The question: at which share of Se replaced by S does the formation energy of ZnIn2Se4 (P-42m) reach -0.7334 eV/atom, within 0.0001 eV/atom? We answer it with HSE06 calculations in VASP 6.6.1. The available settings are 0, 25, 50, 75 and 100 %. No other values can be run.

The search begins at 50 %, where the value is -0.7359 eV/atom. Too low. With one point the direction is unclear. A second run at 25 % gives -0.7336 eV/atom. The last step went the right way, but not far enough. So we go further, to 0 %. This gives -0.7333 eV/atom. This meets the target of -0.7334 eV/atom. The search took three runs. An exact value of -0.7334 eV/atom would need about 8.3 %, by interpolation between the runs.

The table sums up the runs. The rows follow the order of calculation.

| share replaced (%) | formation energy (eV/atom) |
|---|---|
| 50 | -0.7359 |
| 25 | -0.7336 |
| 0 | -0.7333 |